Tuning the lattice parameter a of Si5C3 (Pm) by pressure

The aim was to find the pressure that brings the lattice parameter a of Si5C3 (Pm) to 4.85 Å, within 0.01 Å. I calculated it with PBEsol in Quantum ESPRESSO. My runs can be set up at 0, 3, 6 and 12 GPa and nowhere else.

My first run was at 0 GPa, and the result is 4.95 Å. So far the value is too high. Since pressure usually shortens the lattice parameters, I moved to 3 GPa, which gives 4.92 Å. Drawing a straight line through the last two points puts the target at about 10.0 GPa. At 12 GPa, the closest available setting, the result is 4.84 Å. That result lies close enough to the target of 4.85 Å, and the search stops after three runs.